The question was at which biaxial strain in the (0001) plane the strain normal to the plane of Ga2TeSe (P-6m2) reached -2.15 %, within 0.20 %. We answered it with PBE+D3(BJ) calculations in GPAW. The answer had to come from runs at -2.4, -1.2, +1.2 and +2.4 %. Those were the only settings allowed.

At +1.2 %, the first run gave -1.07 %.

The current value was too high. The next step followed from the fact that a crystal that is stretched in a plane usually gets thinner across it. We chose +2.4 %. It gave -2.02 %.

This was within the tolerance. The search stopped.